### Which share of W replaced by Mo gives the lattice parameter b we want for W3Si5Ge (Cm)

This search looks for the share of W replaced by Mo at which the lattice parameter b of W3Si5Ge (Cm) hits 3.2167 Å to within 0.0007 Å, using PET-OMAD-S as implemented in UPET. Runs are possible only at 0, 33.3, 66.7 and 100 %.

Our first setting is 100 %. It gives 3.2074 Å.

Because the first run already used an extreme setting and its value was too low, the search can only move in one direction. We tried 66.7 % next, which gives 3.2128 Å.

Drawing a straight line through the last two points puts the target near 43 %. So we go to 33.3 %, which gives 3.2167 Å.

This is within the tolerance, and the search is complete after three runs.

The table below collects every run mentioned so far, kept in the order it was carried out.

| share replaced (%) | b (Å) |
|---|---|
| 100 | 3.2074 |
| 66.7 | 3.2128 |
| 33.3 | 3.2167 |